Tuning the density of PdSeS (P2_1/c) by share of Pd replaced by Pt

Goal: a density of 6.2 g/cm³ for PdSeS (P2_1/c), within 0.1 g/cm³, by choice of share of Pd replaced by Pt. The runs are done with PBEsol in GPAW. Only the settings 0, 25, 50, 75 and 100 % are available for runs.

At 75 %, the first calculation yields 7.4 g/cm³. The result exceeds the target. A second run at 100 % is needed to see the trend, and it yields 7.9 g/cm³.

From the last two runs, a linear estimate gives roughly 15 %. The nearest setting is 25 %, with a result of 6.6 g/cm³. Fitting a straight line to the last two results puts the target near 2 %. The run at 0 %, the nearest setting, gives 6.2 g/cm³. The result lies within the tolerance, and the target of 6.2 g/cm³ is met after four runs.